For SiCO4 (Cmmm), we look for the pressure that gives a minimum direct gap of 2.460 eV within 0.020 eV. The minimum direct gap is calculated with PBE+D3(BJ), using Quantum ESPRESSO. Runs can be done at 0, 1, 2 and 3 GPa, and at no other setting.

The first run, at 0 GPa, gives 2.489 eV. The result of the first run, made at the edge of the range of settings, was above the target. This leaves settings on one side only. Of these, 1 GPa is run next, with the result 2.411 eV. Settings 0 GPa and 1 GPa bracket the target of 2.460 eV, yet both results lie outside the tolerance, and no setting exists between them. The best available result is therefore 2.489 eV, obtained with 0 GPa. Drawing a straight line between the two results gives about 0.4 GPa as the point where the target would be reached.